The task is to find, among 13 crystals of space group P4/mbm, one whose Young's modulus is 239.2 GPa, within 10.0 GPa. I calculate candidates one by one with MACE-MPA-0 in MACE. Here is the volume per atom for each candidate, as known from earlier calculations.

```
candidate  volume per atom (Å³)
Sr2NbRuO6                  13.2
Nb2MnB2                    11.4
SrZrO3                     14.4
MgHfO3                     12.4
La2Cu2Ag                   23.8
Hf2AlNi2                   16.2
HfPbO3                     14.2
NaSbO3                     11.9
Sr2TiIrO6                  12.5
ScAlO3                      9.6
Y3Ag2                      26.5
SrHfO3                     14.0
NbRuPb2O6                  13.5
```

The choice follows a trend from earlier results for crystals of space group P4/mbm: a larger volume per atom mostly comes with a lower Young's modulus.

The first candidate is NbRuPb2O6, with a Young's modulus of 136.1 GPa.

Since the result lies below the target, I pick ScAlO3, whose volume per atom is smaller at 9.6 Å³. It gives 296.3 GPa.

Going by a straight line through the last two results, the target lies near a volume per atom of 11.0 Å³. The closest remaining candidate is Nb2MnB2, at 11.4 Å³, which gives 413.4 GPa.

The result for Nb2MnB2 moves away from the target, against the rule of thumb, so the volume per atom is not all that counts. Since the result lies above the target, I pick Sr2NbRuO6, whose volume per atom is larger at 13.2 Å³. It gives 149.5 GPa.

A linear estimate places the target at a volume per atom near 12.6 Å³. Among the remaining crystals, Sr2TiIrO6 with 12.5 Å³ is closest. It gives 163.7 GPa.

The value is too low. Next is NaSbO3, with a smaller volume per atom of 11.9 Å³, and it gives 232.6 GPa.

This lies within the tolerance, so the search ends with this crystal after six runs.